Using the share of Sn replaced by Ge to reach a target volume per atom for Sn2Bi2O7 (Fd-3m)

Using SevenNet-l3i5+D3(BJ) in SevenNet, we will search for the share of Sn replaced by Ge at which the volume per atom of Sn2Bi2O7 (Fd-3m) comes to 12.1 Å³, allowing a deviation of 0.1 Å³. In this tutorial, the only settings we can run are 0, 25, 50, 75 and 100 %.

As a first run, we take 25 %. This gives 13.4 Å³.

This value is above the target, and one point alone does not show the direction to move. A second run at 75 % gives 12.6 Å³.

Since the last step helped but did not go far enough, we continue to 100 %, which yields 12.1 Å³.

Since this lies within the tolerance, no further runs are needed.